# Finding the share of N replaced by C at which HfWN2 (P-6m2) has the mean nearest-neighbour distance we want

Which share of N replaced by C brings the mean nearest-neighbour distance of HfWN2 (P-6m2) to 2.201 Å? We accept anything within 0.002 Å. To find out, we run LDA in the unnamed plane-wave code. Nothing between the listed points is computed. The available settings are 0, 33.3, 50, 83.3 and 100 %.

At 0 %, the first run gives 2.175 Å. At the extreme setting used first, the computed value is too low. The remaining settings lie on a single side, and 33.3 % is taken next. It gives 2.185 Å. Draw a straight line through the last two runs. It hits the target at about 87 %. The nearest setting we can use is 83.3 %, and it gives 2.201 Å. That result falls inside the tolerance. The search ends here, with three runs in total.